A target elastic constant C11 among crystals that contain sodium

Aim: among 14 crystals that contain sodium, find one with an elastic constant C11 of 265.65 GPa, within 10.00 GPa. Candidates are calculated one by one with PET-OMAD-S in UPET 0.3.1. Values of volume per atom for the candidates come from earlier calculations and are given below.

\begin{tabular}{lr}
\hline
candidate & volume per atom (Å³) \\
\hline
NaLiS (half-Heusler) & 19.38 \\
Na4TlBrCl4 (R-3m) & 24.63 \\
NaPN2 (I-42d) & 10.83 \\
NaAsF6 (Fm-3m) & 17.14 \\
NaZn2 (cubic Laves) & 17.84 \\
NaFeAs (P4/nmm) & 17.16 \\
Na3VTe4 (P-43m) & 52.75 \\
KNaPdH4 (I-4m2) & 15.70 \\
NaHg2 (P6/mmm) & 23.25 \\
NaLiTe (P4/nmm) & 24.44 \\
NaCl (rock salt) & 22.08 \\
KNaTe (P4/nmm) & 34.15 \\
NaYS2 (R-3m) & 22.09 \\
NaRhO2 (R-3m) & 10.74 \\
\hline
\end{tabular}

Earlier results suggest a rule for crystals that contain sodium. Those with a larger volume per atom mostly show a lower elastic constant C11, and the next candidate is picked accordingly.

NaCl is calculated first and gives 53.77 GPa. Below the target, so the search moves to a smaller volume per atom. NaRhO2, with 10.74 Å³, gives 270.56 GPa. This is the crystal that was looked for, so the search ends here.